We look for a crystal with a longitudinal speed of sound of 6.730 km/s, give or take 0.050 km/s, among 13 crystals of space group P4/mmm that contain oxygen. The calculations use SevenNet-l3i5 in SevenNet and are done for one candidate at a time.

To guide the search, we use the mean atomic mass of each candidate, which is already available:

\begin{tabular}{lr}
\hline
candidate & mean atomic mass (u) \\
\hline
Ca6SiGeO2 & 37 \\
Sr2TiNbO6 & 41 \\
SrHf2SnO6 & 66 \\
La3Al2RuO9 & 48 \\
BaSrNb2O6 & 51 \\
CaSn2PbO6 & 58 \\
RbLaSn2O6 & 56 \\
Sr2NbRuO6 & 47 \\
BaCaNb2O6 & 46 \\
Ba2ZrTiO6 & 51 \\
Sr2ZrNbO6 & 46 \\
Sr2HfNbO6 & 54 \\
Ca2ZrHfO6 & 45 \\
\hline
\end{tabular}

Earlier calculations on crystals of space group P4/mmm that contain oxygen show that the longitudinal speed of sound mostly decreases as the mean atomic mass increases. This rule, which we apply only to crystals of space group P4/mmm that contain oxygen, guides the choice. The first candidate is BaSrNb2O6, and its longitudinal speed of sound comes out as 6.659 km/s. This is too low, so we turn to a crystal with a lower mean atomic mass: La3Al2RuO9, with 48 u. It gives 6.373 km/s. This goes against our rule of thumb: La3Al2RuO9 lies further from the target. Clearly the mean atomic mass does not decide everything, and the search goes on. We are below the target, so we move to Sr2TiNbO6, with a lower mean atomic mass of 41 u. Its result is 7.183 km/s. Drawing a straight line through the last two points, we expect the target near a mean atomic mass of 45 u. The closest remaining candidate is Ca2ZrHfO6, at 45 u, which yields 7.268 km/s. For Ca2ZrHfO6 the result moved the wrong way. The mean atomic mass is a useful guide but not a complete one, so we continue. Since the value is too high, we look for a higher mean atomic mass. Sr2NbRuO6, at 47 u, gives 6.592 km/s. The result is below the target. The next candidate should have a lower mean atomic mass, so we take BaCaNb2O6 (46 u) and obtain 6.741 km/s. The result fits the target of 6.730 km/s, so this is the crystal we wanted. In all, the search took six runs.